Calculations with PBEsol in CP2K 2026.2 were used to determine at which biaxial strain in the (001) plane the in-plane stress of CdGeP2 (I-42d) comes to 0.972 GPa, within 0.100 GPa. Runs are available at -1, -0.5, +0.5 and +1 % and at no other settings, which means the setting in question can only be one of these.

The first run, at -1 %, gives -1.001 GPa. It is known that more stretching needs more tensile stress. With the current value too low, this pointed the search toward -0.5 %, and the run there gave -0.492 GPa. A linear estimate from the last two results places the target near +0.94 %. The closest setting available is +1 %, where the value is 0.920 GPa. The result is within the tolerance of the target, which concludes the search.